# Which of the crystals that contain tellurium has the wanted minimum direct gap

I looked for a minimum direct gap of 1.114 eV, within 0.060 eV, among 8 crystals that contain tellurium. Each candidate was calculated in turn, using PBEsol in FLEUR. Before these runs, the structures were relaxed with a different method, r2SCAN.

Each candidate's mean atomic mass was already available:

```
candidate	structure	mean atomic mass (u)
CdPbTeS	R3m	119.82
TlAgTe	Pnma	146.62
Cs2TeBr6	Fm-3m	96.98
Al3CuAs2Te2	P-4m2	68.69
Mg2AlAuTe4	I-42m	97.87
Pb3Te2S	I4/mmm	151.48
MgCdTe2	P-4m2	97.98
Na2TeBr6	Fm-3m	72.56
```

Earlier results for crystals that contain tellurium show that those with a higher mean atomic mass mostly have a smaller minimum direct gap. I used that to pick the next candidate. I started with Na2TeBr6, which gave 2.109 eV. The result was above the target. So I went to a higher mean atomic mass and chose CdPbTeS (119.82 u). That gave 0.833 eV. The value was too low, so the next candidate needed a lower mean atomic mass. Mg2AlAuTe4 has 97.87 u. Its result was 1.113 eV. That matches 1.114 eV within the tolerance. This is the one. It took three runs.